At what biaxial strain in the (001) plane does the mean nearest-neighbour distance of NiMo (P4/mmm) reach 2.606 Å, within 0.004 Å? Calculations with MACE-MPA-0 in MACE answer this question. The available runs are limited to -0.8, 0, +0.8 and +1.6 %.

At +1.6 %, the calculation yields 2.657 Å. The value so far is too high. It is known that stretching a crystal usually moves its atoms apart. The next setting is therefore 0 %, on the side this points to. It gives 2.615 Å. The value moved toward the target without reaching it. We therefore go on to -0.8 %, which yields 2.594 Å. The settings -0.8 % and 0 % are neighbours in the list of those available. The target of 2.606 Å lies between their results. Neither result falls within the tolerance. The closer of the two is 0 %, with 2.615 Å. A straight line between the two results reaches the target at about -0.34 %.